The aim is a mean nearest-neighbour distance of 2.5501 Å for CdS (zinc blende), within 0.0004 Å. The strain along [110] under uniaxial stress required is searched for with r2SCAN in VASP. No settings other than -2, -1, 0, +1 and +2 % were considered in the runs.

At 0 %, the first run yields 2.5476 Å. It is known that stretching a crystal usually moves its atoms apart. As the current value is too low, +2 % is run next and gives 2.5501 Å. With this, the tolerance is satisfied. In total, two runs were made.